This entry seeks the biaxial strain in the (0001) plane at which GaBPN (P-6m2) has an in-plane stress of 2.76 GPa. A deviation of 0.60 GPa is accepted. The runs use LDA in CP2K. The permitted settings are -1, -0.5, +0.5 and +1 %. Runs at other settings are not possible.

The search starts at +1 %. The value there is 5.44 GPa.

It is known that more stretching needs more tensile stress. The value reached so far is too high. The next run therefore uses -0.5 %. Its result is -2.94 GPa.

A straight line through the last two runs reaches the target at about +0.52 %. The nearest available setting is +0.5 %. It gives 2.79 GPa.

The tolerance is met. The search is complete after three runs.